The aim was to find which of 12 crystals of three elements had an effective hole mass of 6.29 mₑ, within 0.07 mₑ. The effective hole mass was calculated for one candidate at a time with LDA in Quantum ESPRESSO 7.5.

For each candidate the band gap was known from earlier calculations, as listed in the following table.

```
candidate     structure  band gap (eV)
MgSiAs2          Pna2_1           1.32
SrHF       half-Heusler           4.24
ZrHf3O8            C2/m           3.77
ScAlN2               Cm           1.22
Zn2HgS3            P3m1           0.60
SrSnO3           P4/mbm           1.92
Sr3Ca2O5           C2/m           3.21
TiSiO4             Cmmm           1.04
GaInS2            P-6m2           0.95
LiGaO2           P4/mmm           1.48
ScGaO3         P6_3/mmc           3.08
B2SbAs            P-4m2           0.43
```

The candidates were ordered using earlier results for crystals of three elements: in those, a larger band gap mostly meant a larger effective hole mass.

The search began with B2SbAs, which gave 0.24 mₑ. The value was below the target. A larger band gap was needed, and SrHF, at 4.24 eV, gave 6.31 mₑ. This was the crystal that was sought, and the search stopped after two runs.